We want the biaxial strain in the (001) plane that brings the volume per atom of ZnNi (P4/mmm) to 11.381 Å³. A deviation of up to 0.007 Å³ is accepted. The runs use PET-OMAD-S, in UPET 0.3.1. Calculations can be run at -2.4, -1.6, -0.8 and 0 %, and at no other setting.

The first run is at 0 %. It gives 11.483 Å³. So far the value is too high. Since stretching a crystal usually gives it more volume, the search moves to -0.8 %. The result is 11.425 Å³. From the last two runs, a linear estimate gives roughly -1.41 %. The closest setting we can use is -1.6 %. There the value is 11.385 Å³. That lies within the tolerance. The search is complete after three runs.